At which biaxial strain in the (0001) plane does the density of states near the Fermi level of NiSb (NiAs type) reach 0.46 states/eV per atom, to within 0.01 states/eV per atom? Calculations with PBEsol in VASP are used to find out. Runs are possible at -1, 0, +1 and +2 % and at no other settings.

The first run, at 0 %, gives 0.50 states/eV per atom. That is too high, and one run does not show which way to go, so a second run is made at -1 %. It gives 0.47 states/eV per atom. The result falls within the tolerance, so no further runs are needed. In all, two runs were made.